Tuning the shortest interatomic distance of Nb (bcc) by adjusting the pressure

Calculations with LDA, run in the unnamed code, are used to find the pressure that brings the shortest interatomic distance of Nb (bcc) to 2.747 Å, allowing 0.006 Å either way. The choice is limited, as the calculations can be carried out only at -2, -1, 0, 0.9, 2.1, 4.5, 15, 22.5 and 30 GPa.

The opening run is made at 0 GPa and returns 2.812 Å.

Because pressure usually brings the atoms closer together, a value that is too high points towards 2.1 GPa. Running that setting yields 2.802 Å.

On a straight line through the last two points, the target falls at about 13.65 GPa. The closest setting we can use is 15 GPa, and it yields 2.749 Å.

This falls within the tolerance of the target, and the search ends after three runs.